## Screening films with (11-20) faces by surface energy

Target: a surface energy of 0.7 J/m², give or take 0.1 J/m². Candidates: 11 films with (11-20) faces. Method: PBE in Quantum ESPRESSO 7.5, one crystal per run. The table lists the mean nearest-neighbour distance of every candidate, taken from earlier calculations.

| candidate | crystal structure | film | mean nearest-neighbour distance (Å) |
|---|---|---|---|
| NaCrSeS(11-20) | R3m | 5.5 Å | 2.486 |
| NbP(11-20) | WC type | 10.0 Å | 2.503 |
| AlGaIn2N4(11-20) | P3m1 | 5.1 Å | 1.966 |
| CdHgSeS(11-20) | R3m | 4.3 Å | 2.528 |
| Al4AuPd(11-20) | R-3m | 6.4 Å | 2.554 |
| HfMoN2(11-20) | P-6m2 | 7.4 Å | 2.118 |
| ZrRuN2(11-20) | R-3m | 8.3 Å | 2.134 |
| KBiO3(11-20) | R-3c | 9.1 Å | 2.202 |
| MgSnBi2(11-20) | R3m | 4.8 Å | 2.864 |
| CdPbTeSe(11-20) | R3m | 6.5 Å | 2.780 |
| MnCoPb(11-20) | P6_3/mmc | 9.0 Å | 2.568 |

Earlier results for films with (11-20) faces show that those with a larger mean nearest-neighbour distance mostly have a lower surface energy. That guides the choice here.

First candidate: CdPbTeSe(11-20). Its surface energy comes out at 0.2 J/m².

Below target. Next is MnCoPb(11-20), with a smaller mean nearest-neighbour distance of 2.568 Å. Result: 0.4 J/m².

Join the last two results with a straight line and the target falls at a mean nearest-neighbour distance near 2.250 Å. We take KBiO3(11-20), with 2.202 Å, and get 0.6 J/m².

That settles it. This crystal is the one looked for.